We determine, through calculations with r2SCAN in VASP, the strain along [001] under uniaxial stress at which the transverse strain of ZrTi3Si4Ge4 (C2) equals 0.18 % within 0.03 %. Only the settings -1, -0.5, +0.5 and +1 % were available for the calculations, and any answer must be drawn from them.

At +1 %, the initial run gives -0.21 %. The value so far was too low. Because a crystal that is stretched in one direction usually shrinks across it, the next run used +0.5 %, which gave -0.11 %.

A linear estimate from the last two runs points to about -0.95 %, so we run at -1 %, the closest available setting, and obtain 0.26 %. Following a linear estimate of about -0.68 % from the last two runs, we take the closest available setting, -0.5 %, which gives 0.12 %. No setting reached the target. The neighbouring settings -1 % and -0.5 % bracket 0.18 %, but neither result falls within the tolerance. The closer of the two is -0.5 %, at 0.12 %, and a straight line between the two results reaches the target at about -0.71 %.

Taken together, the runs form the sequence shown in the table below, from first to last.

| strain (%) | transverse strain (%) |
|---|---|
| 1 | -0.21 |
| 0.5 | -0.11 |
| -1 | 0.26 |
| -0.5 | 0.12 |